A crystal with a chosen density of states near the Fermi level among crystals that contain tantalum

The goal here is to find, among 15 crystals that contain tantalum, one with a density of states near the Fermi level of 0.64 states/eV per atom, within 0.02 states/eV per atom. Candidates were calculated one after another with PBEsol in VASP. For reference, here is the mean nearest-neighbour distance of every candidate, taken from previous calculations.

```
candidate           mean nearest-neighbour distance (Å)
TaNbC (R3m)                                      2.1659
Ta3Te2Se (P-6m2)                                 2.7427
TaMo2C2N (P-3m1)                                 2.1566
TaNbMo2 (Heusler)                                2.7671
Ta3Mo2 (Fmmm)                                    2.7190
TiTaW2 (Cmm2)                                    2.7174
TaNbMoC3 (I4mm)                                  2.1796
Ta4WC5 (C2/m)                                    2.1961
TiTaSi (Ima2)                                    2.5665
TaNb2Ru2W (P4mm)                                 2.7230
Ta2Mo (P-3m1)                                    2.7533
ZrTaN2 (P-6m2)                                   2.2129
Ta2NbMoC4 (C2/m)                                 2.1913
TiTaNbSi3 (I4mm)                                 2.5219
TiTaW2Mo4 (P4/mmm)                               2.7250
```

Earlier data on crystals that contain tantalum point the way here. Those with a larger mean nearest-neighbour distance mostly show a higher density of states near the Fermi level. Starting with Ta2Mo, the calculated density of states near the Fermi level is 0.91 states/eV per atom. That is too high, so a crystal with a smaller mean nearest-neighbour distance comes next: TiTaNbSi3, with a mean nearest-neighbour distance of 2.5219 Å. It gives 0.63 states/eV per atom. That settles it. This crystal is the one looked for, after two runs in total.